For LaPt2GeSn (Pmm2), the strain along [001] under uniaxial stress is varied until the mean nearest-neighbour distance reaches 2.702 Å within 0.001 Å. Each run is a PBEsol calculation in GPAW. The data set covers -3, -1.5, 0, +1.5 and +3 % and no intermediate settings.

At 0 %, the starting run gives 2.707 Å. It is known that stretching a crystal usually moves its atoms apart. With the current value too high, the next setting is -3 %, and it gives 2.695 Å. A straight line through the last two runs reaches the target at about -1.2 %. The nearest available setting is -1.5 %, which gives 2.702 Å. That result is close enough to 2.702 Å, and the search stops after three runs.